Finding the biaxial strain in the (001) plane that gives BaZrO3 (I4/mcm) a chosen volume per atom

Let me now determine at which biaxial strain in the (001) plane the volume per atom of BaZrO3 (I4/mcm) equals 14.99 Å³ to within 0.02 Å³. I calculate it with MACE-MPA-0+D3(BJ), running MACE. Keep in mind that the only settings I am able to compute are -1, -0.5, 0, +0.5 and +1 %.

To start, I take 0 % and get 15.15 Å³.
The value so far is too high. Since stretching a crystal usually gives it more volume, I move to -1 %, which gives 14.98 Å³.
That meets the target 14.99 Å³ within the tolerance, and I stop.